Dependence of the density of Ta3CN2 (Amm2) on the biaxial strain in the (010) plane

The question here is which biaxial strain in the (010) plane gives Ta3CN2 (Amm2) a density of 13.767 g/cm³, within 0.010 g/cm³. It is answered by a series of PBEsol calculations in VASP. Calculations are available only at the settings 0, +0.5, +1 and +1.5 %.

A first calculation at 0 % gives a value of 14.046 g/cm³. At this stage the value was too high. It is known that stretching a crystal usually lowers its density. The search therefore turned to +0.5 %, and the result was 13.954 g/cm³. A straight line fitted to the previous two runs crosses the target at about +1.52 %. The next calculation uses the closest available setting, +1.5 %, and yields 13.773 g/cm³. This is close enough to the target of 13.767 g/cm³, and the search stops.